### Determination of the biaxial strain in the (111) plane that sets the mean nearest-neighbour distance of ReO3 (ReO3 type)

This section determines the biaxial strain in the (111) plane for which ReO3 (ReO3 type) has a mean nearest-neighbour distance of 1.8704 Å, with a tolerance of 0.0007 Å. The calculations were done with VASP at the PBEsol level. Runs are limited to -3, -2, -1 and 0 %.

At 0 %, the calculated value is 1.8838 Å.

So far the value is too high. It is known that stretching a crystal usually moves its atoms apart. The next setting is therefore −1 %, which gives 1.8790 Å.

A straight line through the last two runs reaches the target at about −2.8 %. The nearest available setting is −3 %, which gives 1.8703 Å.

This meets the target of 1.8704 Å within the tolerance, and the search stops here.